Candidates from a set of 11 crystals of two elements are calculated one at a time with LDA in SIESTA, until one shows a minimum direct gap of 1.030 eV within 0.100 eV. All crystal structures are relaxed beforehand with rVV10. We list the known mean atomic mass of all candidates below.

```json
[
  {"candidate": "FeCl3", "structure": "R-3", "mean atomic mass (u)": 41},
  {"candidate": "SnSe", "structure": "Pnma", "mean atomic mass (u)": 99},
  {"candidate": "GeTe", "structure": "wurtzite", "mean atomic mass (u)": 100},
  {"candidate": "GeTe", "structure": "Pnma", "mean atomic mass (u)": 100},
  {"candidate": "CrCl3", "structure": "R-3", "mean atomic mass (u)": 40},
  {"candidate": "SiC", "structure": "zinc blende", "mean atomic mass (u)": 20},
  {"candidate": "ScCl3", "structure": "R-3", "mean atomic mass (u)": 38},
  {"candidate": "BN", "structure": "P6_3/mmc", "mean atomic mass (u)": 12},
  {"candidate": "GeTe", "structure": "rock salt", "mean atomic mass (u)": 100},
  {"candidate": "MoS2", "structure": "P6_3/mmc", "mean atomic mass (u)": 53},
  {"candidate": "ZrS2", "structure": "R-3m", "mean atomic mass (u)": 52}
]
```

The choice follows a trend from earlier results for crystals of two elements: those with a higher mean atomic mass mostly show a smaller minimum direct gap.

Starting with GeTe (Pnma), we find a minimum direct gap of 0.685 eV.

The value falls short of the target, and we choose SnSe, whose mean atomic mass is lower at 99 u. It gives 0.842 eV.

Being below the target, this points to a crystal with a lower mean atomic mass, and MoS2, at 53 u, yields 1.551 eV.

Search terminated without result. From the results so far and the search rule, the sought crystal should have a mean atomic mass between 53 u and 99 u. None of the untried candidates falls in this interval. Closest value obtained: 0.842 eV, for SnSe.